This search covers 10 sheets that contain germanium and targets an electron affinity of 3.52 eV within 0.04 eV. The electron affinity is calculated for each candidate in turn, with HSE06 in VASP 6.6.1. The geometries used here come from earlier relaxations with rev-vdW-DF2. Earlier calculations provide the following band gaps for the candidates.

```
candidate                   form  band gap (eV)
GeBi2Te4                2 layers          0.991
Ge4SeS3             single layer          1.776
GeSe                    4 layers          1.327
La2GeI2                 3 layers          0.723
GePbPBr             single layer          1.226
GeTe                single layer          0.534
Ge2BiSbSe5  parallel, Se over Se          0.906
GeSnS3                  2 layers          2.345
Sc2Ge2Se5               2 layers          1.272
Ge4Te2SeS               2 layers          1.016
```

We are guided by a trend from earlier results for sheets that contain germanium: a larger band gap mostly comes with a smaller electron affinity.

Starting with Ge2BiSbSe5, we obtain an electron affinity of 4.63 eV. The result is above the target. Next is Ge4SeS3, with a larger band gap of 1.776 eV, giving 3.14 eV. The value is too low, and GeSe, having a smaller band gap of 1.327 eV, is therefore examined. It gives 3.52 eV. That matches the target of 3.52 eV, so this is the crystal sought.